On the dependence of the lattice parameter b of Al2Ga2InSb5 (Imm2) on pressure

The aim is to find, by calculation with MACE-MPA-0 in MACE 0.3.16, the pressure for which the lattice parameter b of Al2Ga2InSb5 (Imm2) equals 4.38 Å within 0.01 Å. Calculations are available at 0, 2, 4 and 6 GPa and at no other settings.

A first calculation is made at 0 GPa and returns 4.43 Å. So far the result is too high. It is known that pressure usually shortens the lattice parameters, and this points the search toward 4 GPa. The value there is 4.33 Å. The linear estimate from the last two runs is about 2.0 GPa, and the nearest available setting, 2 GPa, yields 4.38 Å. Since this falls within the tolerance, the search is complete.